Volume per atom of MgSn5O6 (P4mm) as a function of biaxial strain in the (001) plane

The target is a volume per atom of 17.232 Å³ ± 0.030 Å³ for MgSn5O6 (P4mm). The required biaxial strain in the (001) plane is found from SevenNet-0+D3(BJ) runs in SevenNet. The accessible settings are restricted to -0.8, 0, +0.8 and +1.6 %.

The first run, at 0 %, gives 17.481 Å³. With the value too high, the next step follows from physics: stretching a crystal usually gives it more volume. Hence -0.8 %, giving 17.232 Å³. With this result within tolerance, the search for 17.232 Å³ ends.